The runs below search for the strain along [100] under uniaxial stress that gives SiGe7 (Cm) a volume per atom of 22.92 Å³, allowing 0.02 Å³ either way. They were done with rSCAN in VASP. The settings covered by the runs are 0, +0.75, +1.5 and +2.25 %. No other settings can be checked with this data.

The first setting tried is 0 %, and the result is 22.58 Å³. The value so far is too low. Since stretching a crystal usually gives it more volume, the next run uses +1.5 %, which gives 22.81 Å³. A straight line through the last two runs reaches the target at about +2.22 %. The nearest available setting is +2.25 %, which gives 22.93 Å³. That lies close enough to the target of 22.92 Å³, so no further runs are needed.